For AlIn4BN6 (P3m1), the aim is a change in volume per atom of -6.852 % within 0.300 %, reached by varying the pressure. The runs use PBEsol in VASP. Runs can be carried out at 4, 8, 12 and 16 GPa, and at no other setting.

At 8 GPa, the initial run gives -4.704 %. As the value exceeds the target and the direction of change is not yet known, a further run at 4 GPa is made. It yields -2.498 %. A linear estimate from the last two results places the target near 11.9 GPa. The closest setting available, 12 GPa, yields -6.701 %. This satisfies the tolerance, which concludes the search.